### Finding the pressure that gives SiO2 (I4/mmm) a target mean nearest-neighbour distance

At what pressure does SiO2 (I4/mmm) reach a mean nearest-neighbour distance of 1.5857 Å, to within 0.0020 Å? Calculations with SevenNet-0 in SevenNet 0.13.0 can settle this. The choice is limited to 0, 3, 6, 9 and 12 GPa, so any answer has to be one of those.

At 0 GPa the result is 1.6157 Å. The value so far is too high. Since pressure usually brings the atoms closer together, the next setting to try is 6 GPa, and that gives 1.5947 Å.

Drawing a straight line through the last two points puts the target near 8.6 GPa. The closest setting I can use is 9 GPa, and it gives 1.5856 Å. That meets the target within the tolerance, and the search ends here.

The table below lists every run from above in the order it was carried out.

| pressure (GPa) | mean nearest-neighbour distance (Å) |
|---|---|
| 0 | 1.6157 |
| 6 | 1.5947 |
| 9 | 1.5856 |